Aim: find the biaxial strain in the (0001) plane at which Mg2Zn3Hg3S8 (P3m1) has a band gap of 0.32 eV (tolerance 0.01 eV). Method: WC, run in GPAW 26.7.0. Before these runs the structures were relaxed with a different method, PBE. We are restricted to -2, -1, 0, +1 and +2 %. Any other setting cannot be run.

Run 1, at 0 %, gives 0.36 eV.

The value is too high, but a single run gives no direction. Tried −2 % next and got 0.27 eV.

From a linear estimate the target lies at about −0.9 %. The run at −1 %, as near as is available, gives 0.32 eV.

Inside the tolerance, so search finished. Total: three runs.